How I picked one of the lutetium-doped crystals for its change in volume per atom

The question is which of 15 lutetium-doped crystals has a change in volume per atom of -1.164 %, within 0.100 %. I calculated the change in volume per atom one candidate at a time with PBEsol in VASP.

For each candidate, the distance to the site's neighbours is known from earlier calculations and is shown below.

```
candidate    crystal structure                      defect  mean distance to neighbours (Å)
TaSi4C5                   P3m1  Lu-doped, cell of 40 atoms                             2.18
ScCd3                 P6_3/mmc  Lu-doped, cell of 24 atoms                             3.11
Cs2NaYF6                 Fm-3m  Lu-doped, cell of 40 atoms                             2.14
YB6                      Pm-3m  Lu-doped, cell of 56 atoms                             3.00
La2InRu6Si3               Pmm2  Lu-doped, cell of 24 atoms                             3.43
La2TaNbO8                   P2  Lu-doped, cell of 24 atoms                             2.38
CaGaAgSb2                 P3m1  Lu-doped, cell of 30 atoms                             3.41
YTaBe2Si2                P-3m1  Lu-doped, cell of 24 atoms                             2.93
In2O3                     R-3c  Lu-doped, cell of 30 atoms                             2.23
IrO2                  P4_2/mnm  Lu-doped, cell of 24 atoms                             2.12
YbH2                      Pnma  Lu-doped, cell of 48 atoms                             2.19
GdYPt2Bi2                  R3m  Lu-doped, cell of 24 atoms                             2.85
Ba2HfO4                 I4/mmm  Lu-doped, cell of 35 atoms                             2.16
NaScO2                I4_1/amd  Lu-doped, cell of 32 atoms                             2.24
Cu2ZnSnS4                I-42m  Lu-doped, cell of 32 atoms                             2.52
```

I chose the next candidate using a trend from earlier results: for lutetium-doped crystals, a larger distance to the site's neighbours mostly means a smaller change in volume per atom.

I began with Lu-doped GdYPt2Bi2. Its change in volume per atom comes out at -0.465 %.

Since the value is too high, the next choice is Lu-doped ScCd3, whose distance to the site's neighbours is larger at 3.11 Å. The result is 1.011 %.

That result for Lu-doped ScCd3 goes against the trend, so the distance to the site's neighbours alone doesn't decide it. I continued from this point. Since the value is too high, the next choice is Lu-doped La2InRu6Si3, whose distance to the site's neighbours is larger at 3.43 Å. The result is -1.601 %.

A linear estimate from the last two results gives a distance to the site's neighbours of roughly 3.38 Å, so I went with Lu-doped CaGaAgSb2 (3.41 Å), the closest left, and got -1.218 %.

This crystal is the one I was searching for.